In this part we want to find the biaxial strain in the (010) plane at which the mean nearest-neighbour distance of W3MoSi7Ge (Pm) reaches 2.5179 Å, within 0.0030 Å. To answer this we ran calculations with r2SCAN in VASP 6.6.1. The runs were limited to -3, -2, -1 and 0 %, so no other settings were available to us.

The first run, at 0 %, gives 2.5863 Å.

Since stretching a crystal usually moves its atoms apart and our value was too high, it made sense to try -2 % next. That run gave 2.5426 Å.

Following a straight line through the two latest points, the target should be at roughly -3.1 %. At -3 %, the closest setting available, we get 2.5200 Å.

That lies within the tolerance of the target, so no more runs are needed.